The aim is to find the biaxial strain in the (001) plane at which In3As2P (Imm2) has a density of 5.23 g/cm³, to within 0.01 g/cm³. Each trial setting is calculated with GFN1-xTB using tblite 0.8.0. Runs are available at -1.6, -0.8, 0, +0.8 and +1.6 % and at no other settings.

The search opens with a run at 0 %, which gives 5.28 g/cm³. The value obtained so far is too high. Since stretching a crystal usually lowers its density, the next run uses +1.6 %, which gives 5.23 g/cm³. With this result inside the tolerance, we stop after two runs.